Which of 13 crystals that contain molybdenum has a formation energy of -1.132 eV/atom, within 0.050 eV/atom? We answer this by calculating the formation energy of one candidate after another with PBEsol in Quantum ESPRESSO 7.5.

Earlier calculations provide the volume per atom of each candidate, listed as follows.

| candidate | volume per atom (Å³) |
|---|---|
| NbMo3Si3Ge (Pm) | 15.1 |
| NiRu2Mo (P-6m2) | 13.2 |
| TaWMoN3 (P3m1) | 10.2 |
| Ti3W2MoSi3 (I4mm) | 14.6 |
| TiMoN2 (P4/mmm) | 9.6 |
| TiAl2Mo3C2 (P3m1) | 13.1 |
| TiMo2 (P2_1/m) | 15.4 |
| AgMo (Cmmm) | 15.7 |
| Ti2MoCN2 (P3m1) | 9.6 |
| Mo2AsP (Pmm2) | 15.0 |
| V2Mo2Si5Ge3 (Amm2) | 13.5 |
| HfMo2N3 (P6_3/mmc) | 10.3 |
| Ti2WMoSe2S2 (P3m1) | 15.1 |

For crystals that contain molybdenum, earlier results indicate that the formation energy is mostly higher where the volume per atom is larger. This trend guides the search.

The first candidate is NiRu2Mo, with a calculated formation energy of 0.131 eV/atom. The value is too high. We therefore turn to TiMoN2, whose volume per atom is smaller at 9.6 Å³, and obtain -1.130 eV/atom. This crystal is therefore the one sought, found after two runs.